The question for Al4Co2NiIr (Pmmm) is at which biaxial strain in the (001) plane its density reaches 8.307 g/cm³, within 0.005 g/cm³. We are answering it with PBEsol calculations in GPAW 26.7.0. Runs are only possible at -2.25, -1.5, -0.75 and 0 %.

The first run, at 0 %, gives 8.217 g/cm³. So far the result is too low. Since stretching a crystal usually lowers its density, we moved to −1.5 % next, and that gave 8.285 g/cm³. A linear estimate from the last two runs points to about −1.99 %. The nearest available setting is −2.25 %, and it gives 8.309 g/cm³. With that inside the tolerance, we can stop. The search used three runs altogether.

Here are all the runs so far, in the order they were made.

```
strain (%),density (g/cm³)
0,8.217
-1.5,8.285
-2.25,8.309
```